### Finding the strain along [0001] under uniaxial stress that gives Ga2In3AsP4 (R3m) a chosen minimum direct gap

The minimum direct gap of Ga2In3AsP4 (R3m) is to be brought to 0.330 eV, within 0.008 eV, by a suitable choice of strain along [0001] under uniaxial stress. The calculations use PBE in Quantum ESPRESSO. Runs are possible at -1.5, -0.75, 0, +0.75 and +1.5 %, and not at any setting in between.

Starting at 0 %, the calculation gives 0.292 eV. The value is too low, but one run alone does not show the direction. A run at +1.5 % follows and gives 0.203 eV. Following a straight line through the last two runs, the target lies near -0.64 %. The next run uses -0.75 %, the nearest setting, and gives 0.332 eV. This is close enough to the target to fall within the tolerance, and the search finishes with three runs.